This section determines the biaxial strain in the (001) plane at which the volume per atom of In2AsP (F-43m) reaches 26.849 Å³, within 0.030 Å³. The question is answered by calculations with GFN1-xTB in tblite. Only the settings -2.4, -1.6, -0.8 and 0 % are accessible to calculation.

At 0 %, the first run produces a value of 27.238 Å³.

It is known that stretching a crystal usually gives it more volume. As the value at this stage is too high, the search proceeds to -0.8 %, which gives 27.090 Å³.

A straight line through the last two runs reaches the target at about -2.10 %. The nearest available setting is -2.4 %, which gives 26.764 Å³.

Since the runs at -2.4 % and -0.8 % enclose the target, a setting between them, -1.6 %, is chosen next. It yields 26.933 Å³.

The target of 26.849 Å³ is bracketed by the results for -2.4 % and -1.6 %, which are neighbours among the available settings, and neither is within the tolerance. The setting -1.6 % comes nearest, with 26.933 Å³, and a straight-line interpolation suggests that the target corresponds to about -2.00 %.